Searching crystals that contain aluminium for a target formation energy

The task is to find, among 11 crystals that contain aluminium, one with a formation energy of −0.43 eV/atom, to within 0.03 eV/atom. Each candidate needs its own r2SCAN calculation in the unnamed plane-wave code. We start from known values. The next table gives the volume per atom of each candidate from earlier work.

\begin{tabular}{lr}
\hline
candidate & volume per atom (Å³) \\
\hline
ScAlAu (P6\_3mc) & 18.4 \\
Al2GaInN4 (P-42m) & 11.8 \\
ZrTaAlC (P-6m2) & 15.6 \\
Al4GaN5 (R-3m) & 8.5 \\
Al8Ag3Au4Pt (P1) & 16.9 \\
AlGa3SbAsP2 (Amm2) & 22.9 \\
Ta2Al3Cu (R-3m) & 14.8 \\
Sc3Al3In5BN12 (P31m) & 12.9 \\
Al3NiCuPt (P4mm) & 13.0 \\
AlIn3N4 (P3m1) & 14.3 \\
ZnAl2O4 (spinel) & 9.4 \\
\hline
\end{tabular}

Past results for crystals that contain aluminium guide the search. In these crystals a larger volume per atom mostly means a higher formation energy.

You start with ZrTaAlC, which gives −0.70 eV/atom.

Too low, so you choose ScAlAu, whose volume per atom is larger at 18.4 Å³. The calculation gives −0.81 eV/atom.

The rule of thumb fails for ScAlAu, whose result lies further from the target. Other factors besides the volume per atom matter, and the search continues. Since the value falls short of the target, AlGa3SbAsP2 comes next, with a larger volume per atom of 22.9 Å³. It gives −0.45 eV/atom.

That matches the target of −0.43 eV/atom, and the search ends after three runs.